# Finding the biaxial strain in the (001) plane that gives CuAu (P4/mmm) a target minimum optical phonon frequency

The aim of this search is to find the biaxial strain in the (001) plane at which the minimum optical phonon frequency of CuAu (P4/mmm) reaches 138.82 cm⁻¹, within 0.80 cm⁻¹. Each run is a PET-OMat-S calculation in UPET. Only the settings -2, -1, 0, +1 and +2 % can be computed.

The starting point is −1 %, and the result there is 142.62 cm⁻¹. The value so far is too high, but one run gives no direction. A second run at 0 % gives 147.12 cm⁻¹. A linear estimate from the last two results places the target near −1.8 %. The next run is therefore at −2 %, the closest setting available, and it gives 139.10 cm⁻¹. This result is within the tolerance, so the search ends here.